To find the biaxial strain in the (001) plane at which Mg2Zn3O5 (Cm) attains a density of 4.47 g/cm³, within 0.01 g/cm³, we performed a series of MACE-MPA-0 calculations with MACE. Since runs are possible only at -2.4, -1.2, 0, +1.2 and +2.4 %, the answer is restricted to these values.

At 0 %, the initial run gives 4.38 g/cm³.

It is known that stretching a crystal usually lowers its density. As the current result was too low, this pointed to -1.2 % as the next setting, and the run there gave 4.42 g/cm³.

A straight line through the last two results reaches the target at about -2.7 %. The nearest available setting is -2.4 %, which gives 4.47 g/cm³.

This is close enough to the target of 4.47 g/cm³ to fall within the tolerance, which ended the search.